The volume per atom of HfTi2Si3 (Cmmm) is to be brought to 14.232 Å³, within 0.060 Å³, by choice of the pressure. Runs at several settings are calculated with r2SCAN in VASP. Runs can be performed at the following settings only: 0, 4, 8 and 12 GPa.

First, 0 GPa is tried. This gives 15.478 Å³.

It is known that pressure lowers the volume per atom. With the current value too high, the search was therefore moved to 4 GPa, which gave 14.991 Å³.

A straight line through the last two runs reaches the target at about 10.2 GPa. The nearest available setting, 12 GPa, gives 14.241 Å³.

With this, the target of 14.232 Å³ is met within the tolerance, and the search is ended.